For TiSiC2 (P6_3mc), the strain along [0001] under uniaxial stress is varied until the minimum direct gap comes to 1.57 eV, within 0.01 eV. The calculations use LAK in VASP. The available settings are -3, -1.5, 0, +1.5 and +3 %, and runs at any other setting are not possible.

The search begins at 0 %, which gives 1.63 eV.

Too high. To find the direction, a second run follows at -1.5 %, giving 1.68 eV.

The last two results, joined by a straight line, reach the target at about +1.8 %. At +1.5 %, the nearest available setting, the result is 1.58 eV.

That meets the target of 1.57 eV. Search complete.

The table lists every run above in the order of execution.

```
strain (%)  minimum direct gap (eV)
0                              1.63
-1.5                           1.68
1.5                            1.58
```